Task: find the share of Ge replaced by As at which the distance to the site's neighbours of Si3Ge4Sn (Pmm2) reaches 2.570 Å, within 0.004 Å. Each run calculates the distance to the site's neighbours with r2SCAN in VASP. The available settings are 0, 6.25, 12.5 and 25 %. Runs at other settings are not possible.

Run 1 at 6.25 %: 2.547 Å. The value is too low. With only one run the direction is unknown, so the next run probes 12.5 % and gives 2.558 Å. The linear estimate from the last two runs is about 19.3 %. The next run uses the nearest available setting, 25 %, and gives 2.572 Å. That is close enough to 2.570 Å, and no further runs are made.